**Finding the strain along [110] under uniaxial stress that gives MgS (rock salt) a target phonon-limited electron mobility at 300 K**

Runs with PBEsol in Quantum ESPRESSO 7.5 are used to find the strain along [110] under uniaxial stress at which the phonon-limited electron mobility at 300 K of MgS (rock salt) equals 124 cm²/(V s) within 1 cm²/(V s). The mobility also draws on other calculations: HSE06 bands from VASP, and GGA electron–phonon couplings from Quantum ESPRESSO. Calculations are available only at the following settings: -3, -1.5, 0, +1.5 and +3 %.

We start at 0 % and obtain 141 cm²/(V s). This is too high, and one run does not show which way to go. A second run at −3 % gives 144 cm²/(V s). Reversing direction, the run at +1.5 % gives 134 cm²/(V s). The direction was right, the step too small. A run at +3 %, further on, gives 124 cm²/(V s). That falls within the tolerance, which ends the search. It took four runs in total.